Determination of the biaxial strain in the (001) plane at which LiAu3 (I4/mmm) attains a prescribed density

The following question is considered: at which biaxial strain in the (001) plane is a density of 14.748 g/cm³ obtained for LiAu3 (I4/mmm), within 0.010 g/cm³? It is answered by calculations with PET-MAD-S 1.6 in UPET. The settings open to calculation are restricted to 0, +0.75, +1.5 and +2.25 %.

At 0 %, the first run yields 14.948 g/cm³. Because the current result is too high and stretching a crystal usually lowers its density, the search proceeds to +1.5 %. The value found there is 14.789 g/cm³. A further step in the same direction is needed, and the run at +2.25 % gives 14.745 g/cm³. With this result the target of 14.748 g/cm³ is reached within the tolerance, and the search is ended. Interpolation between the runs places the exact value of 14.748 g/cm³ at about +2.199 %.